# Screening crystals of two elements for a given c-axis phonon-limited resistivity at 300 K

The aim is to find which of 9 crystals of two elements has a c-axis phonon-limited resistivity at 300 K of 7.8 μΩ cm, within 0.6 μΩ cm. The c-axis phonon-limited resistivity at 300 K is calculated with PBEsol in the unnamed plane-wave code, one candidate at a time.

For each candidate, the Drude plasma energy has already been calculated. These values are given in the table that follows.

| candidate | Drude plasma energy (eV) |
|---|---|
| AlAg5 (P-62m) | 7.53 |
| AgRh (P3m1) | 5.55 |
| CaGe2 (R-3m) | 2.25 |
| AuSn (NiAs type) | 7.39 |
| ZnNi (P4/mmm) | 6.40 |
| IrRu3 (P-6m2) | 8.00 |
| Ta2Mo (I4/mmm) | 7.08 |
| Al3Ag (I4/mmm) | 10.15 |
| AlB2 (P6/mmm) | 9.04 |

For crystals of two elements, earlier results show a general trend: where the Drude plasma energy is higher, the c-axis phonon-limited resistivity at 300 K is mostly lower. This trend guides the choice.

The first calculation is made for AuSn and yields 14.0 μΩ cm.

This is too high, so the next candidate should have a higher Drude plasma energy: AlB2, with 9.04 eV. It gives 3.3 μΩ cm.

Drawing a straight line through the two most recent results points to a Drude plasma energy near 8.35 eV. Among the crystals left, IrRu3, at 8.00 eV, is nearest, and its result is 8.2 μΩ cm.

Since this result is within the tolerance of the target value, the search among the candidates is complete.